MnAlO3 (P-1): finding the biaxial strain in the (001) plane that gives the wanted mean nearest-neighbour distance

The task is to find the biaxial strain in the (001) plane that brings the mean nearest-neighbour distance of MnAlO3 (P-1) to 1.853 Å, within 0.002 Å. Calculations with PBE in VASP 6.6.1 answer it. We restrict the search to -2.4, -1.2, 0, +1.2 and +2.4 %, since the setup allows runs at these settings only.

The first result is 1.874 Å, at 0 %. The last run leaves the value too high. It is known that stretching a crystal usually moves its atoms apart. Accordingly, the next run takes −1.2 %, giving 1.864 Å.

Drawing a straight line through the last two results, we expect the target at about −2.5 %. The closest setting we can use is −2.4 %, which gives 1.854 Å. This falls within the tolerance, which completes the search in three runs.